### The band gap of crystals that contain tin and the closest match to a target

Among 12 crystals that contain tin, which one reaches a band gap of 0.765 eV within 0.040 eV? vdW-DF calculations in SIESTA 5.4.2 test one candidate at a time. Structural relaxation preceded these calculations and used PBE+D3(BJ). Known values of the mean atomic mass for all candidates:

| candidate | structure | mean atomic mass (u) |
|---|---|---|
| SnPbAs2 | R3m | 118.94 |
| CuSnO2 | P4mm | 53.56 |
| TiSn2S6 | P-3m1 | 53.07 |
| TaSnSe4 | P-3m1 | 102.59 |
| WSnTe3Se | P3m1 | 127.39 |
| Hf3Sn2Te4Se6 | P3m1 | 117.14 |
| MgSnO3 | P4mm | 38.20 |
| ZnSn5O6 | Cm | 62.91 |
| MgSn3O4 | Amm2 | 55.55 |
| HfSn3Se8 | P2/m | 97.20 |
| ReSn3Se2S6 | P3m1 | 74.39 |
| ZrSnSeS3 | P3m1 | 64.18 |

For crystals that contain tin, earlier results link a higher mean atomic mass to a smaller band gap in most cases. The choice of the next candidate follows this trend.

Starting with MgSn3O4, the result is 1.035 eV. The value is too high. With a higher mean atomic mass of 74.39 u, ReSn3Se2S6 is next and gives 0.000 eV. By a linear estimate, the target lies at a mean atomic mass of about 60.46 u. The next candidate is ZnSn5O6, nearest at 62.91 u, with a result of 0.867 eV. The last two results, joined by a straight line, call for a mean atomic mass near 64.26 u. Among those left, ZrSnSeS3 (64.18 u) is closest. It gives 0.450 eV. No untried candidate has a mean atomic mass between 62.91 u and 64.18 u, the range in which the results and the search rule place the wanted crystal. The search therefore stops without a find. Of the crystals computed, ZnSn5O6 came closest, at 0.867 eV.